We want the strain along [100] under uniaxial stress at which the mean nearest-neighbour distance of WMoSi4 (P2) comes to 2.533 Å, give or take 0.001 Å. Calculations with PET-OMat-S+D3(BJ) in UPET should tell us. For this study, runs are limited to 0, +1.5, +3 and +4.5 %, with nothing in between.

Our first run is at 0 %. It comes out at 2.538 Å.

Too high at the very first setting, which was already at the edge of the range. So the search can only continue on one side, and +1.5 % is the next stop. It returns 2.533 Å. Good enough: it is inside the tolerance band around 2.533 Å, so no further runs are needed.